### Searching crystals with the cubic perovskite structure for a wanted maximum zone-centre phonon frequency without LO shift

Sought is a crystal among 12 crystals with the cubic perovskite structure whose maximum zone-centre phonon frequency without LO shift lies within 20.00 cm⁻¹ of 116.75 cm⁻¹. Calculations use MACE-MPA-0 in MACE, one candidate after another.

Given data: the volume per atom of every candidate, taken from earlier calculations.

```json
[
  {"candidate": "CaZrO3", "volume per atom (Å³)": 14.41},
  {"candidate": "SrTaO3", "volume per atom (Å³)": 13.40},
  {"candidate": "CaNbO3", "volume per atom (Å³)": 13.17},
  {"candidate": "BaZrO3", "volume per atom (Å³)": 15.42},
  {"candidate": "SrHfSe3", "volume per atom (Å³)": 28.04},
  {"candidate": "KNbO3", "volume per atom (Å³)": 13.35},
  {"candidate": "SrHfS3", "volume per atom (Å³)": 24.48},
  {"candidate": "CsPbCl3", "volume per atom (Å³)": 38.06},
  {"candidate": "SrZrO3", "volume per atom (Å³)": 14.78},
  {"candidate": "HfSnO3", "volume per atom (Å³)": 14.21},
  {"candidate": "GdTiO3", "volume per atom (Å³)": 12.02},
  {"candidate": "NaMoS3", "volume per atom (Å³)": 21.11}
]
```

Guide for the choice: in earlier results for crystals with the cubic perovskite structure, the maximum zone-centre phonon frequency without LO shift is mostly lower where the volume per atom is larger.

The first candidate is CaNbO3, with a maximum zone-centre phonon frequency without LO shift of 586.50 cm⁻¹. That is too high, so a crystal with a larger volume per atom comes next: CsPbCl3, with a volume per atom of 38.06 Å³. It gives 104.93 cm⁻¹. Match found. The search is complete after two runs.